Using PBEsol in Quantum ESPRESSO, I searched for the biaxial strain in the (0001) plane that gives TiMoN2 (P-6m2) a density of 7.172 g/cm³, within 0.020 g/cm³. I could only run the calculations at -1, 0, +1 and +2 %.

I start at 0 %, which gives 7.394 g/cm³.

So far the result is too high, and stretching a crystal usually lowers its density. I therefore tried +2 % next and got 7.159 g/cm³.

This is within the tolerance, so I stopped after two runs.

An interpolation between runs puts exactly 7.172 g/cm³ at about +1.89 %.